At which strain along [100] under uniaxial stress does the static permittivity of SiGeO4 (Cmmm) come to 12.30, within 0.02? I answered this with PBEsol calculations in the unnamed plane-wave code. Runs can be done at -2.4, -1.2, 0, +1.2 and +2.4 % and at no other setting.

My first run was at -2.4 %. It gave 12.27. Starting from the extreme setting gave a result below the target, so there was only one direction left to go. I moved to 0 %, and the result was 12.50. The runs at -2.4 % and 0 % bracket the target. I tried -1.2 %, in between, and got 12.31. Since this lies within the tolerance, no further runs were needed. The search took three runs in total.